Out of 8 crystals of space group P2/c, we want the one with a formation energy of -1.80 eV/atom, within 0.10 eV/atom. Calculations use r2SCAN in VASP and treat one candidate at a time. The table lists the mean atomic mass of the candidates, which is known in advance.

| candidate | mean atomic mass (u) |
|---|---|
| CsKPtC2 | 78.22 |
| Hf2SiGeO8 | 48.81 |
| SiGeSn2 | 84.53 |
| TaBi2AsO8 | 66.82 |
| LuNbO4 | 55.31 |
| Hf2N2O | 80.20 |
| AgAuSn8 | 125.45 |
| TiMoGe4 | 72.39 |

Earlier results for crystals of space group P2/c show that those with a higher mean atomic mass mostly have a higher formation energy. We use this to decide which candidate to try next.

The first candidate is AgAuSn8, and its formation energy comes out as 0.09 eV/atom.

The value exceeds the target, so SiGeSn2, with a lower mean atomic mass of 84.53 u, comes next and gives 0.19 eV/atom.

For SiGeSn2 the rule of thumb fails, since its result lies further from the target. Other factors besides the mean atomic mass matter, and the search continues. To bring the value down, LuNbO4 is calculated next, with a lower mean atomic mass of 55.31 u. It yields -3.47 eV/atom.

A straight line through the last two results puts the target at a mean atomic mass of about 68.64 u. Of the crystals left, TaBi2AsO8 comes nearest (66.82 u), and it gives -1.86 eV/atom.

That makes it the crystal we set out to find.